# A search over thickness of a film with (0001) faces for a target electron affinity of SiO2 (P3_221)

We want to find the thickness of a film with (0001) faces at which the electron affinity of SiO2 (P3_221) reaches 4.601 eV, within 0.010 eV. To answer this, we run calculations with PBE+D3(BJ) in VASP. The calculations use crystal structures that we relax beforehand with PBEsol. Our runs are limited to the settings 7.3, 9.1, 10.9 and 12.7 Å.

We begin with a run at 7.3 Å, which gives 4.817 eV.

I start at one end of the range, and the result is too high. This leaves settings on one side only. With 9.1 Å, the value becomes 4.603 eV.

This meets the target of 4.601 eV within the tolerance, and the search finishes after two runs.